### Search among crystals of space group I4/mmm that contain silicon for a crystal with a set density

It is to be found which of 12 crystals of space group I4/mmm that contain silicon reaches a density of 7.73 g/cm³ to within 0.20 g/cm³. For this, PBE calculations in VASP 6.6.1 are run on one candidate at a time. The table below lists the known mean atomic mass of each candidate.

| candidate | mean atomic mass (u) |
|---|---|
| Co2PdSi6 | 43.64 |
| MnSi2 | 37.04 |
| LaMn2Si2 | 60.99 |
| TmFe2Si2 | 67.36 |
| NiIr2Si6 | 67.96 |
| Co2PtSi6 | 53.50 |
| NaLi2Si | 16.24 |
| Si2As2O | 44.40 |
| YIr2Si2 | 105.90 |
| Co2NiSi6 | 38.34 |
| LaFe2Si2 | 61.35 |
| MoSi2 | 50.71 |

Earlier results for crystals of space group I4/mmm that contain silicon show that those with a higher mean atomic mass mostly have a higher density. This trend is used to guide the choice of candidates.

1. A first calculation was made for LaMn2Si2, giving 5.92 g/cm³.
2. The value is too low. The search moves to a higher mean atomic mass. For NiIr2Si6, with 67.96 u, the result is 7.59 g/cm³.

The result matches the target, 7.73 g/cm³, and this crystal is accepted. The search is completed after two runs.